The density of CdS (zinc blende) as a function of biaxial strain in the (110) plane: locating a target value

Our question concerns CdS (zinc blende): which biaxial strain in the (110) plane yields a density of 4.88 g/cm³ within 0.01 g/cm³? We proceed by running PBEsol calculations in VASP. Since calculations could be done at -0.75, 0, +0.75 and +1.5 % only, the question must be answered among these values.

A first calculation at 0 % yields 4.84 g/cm³. −0.75 % is the next choice: the value is too low, and stretching a crystal usually lowers its density. It yields 4.87 g/cm³. We have thus reached 4.88 g/cm³ within the tolerance, and the search finishes here.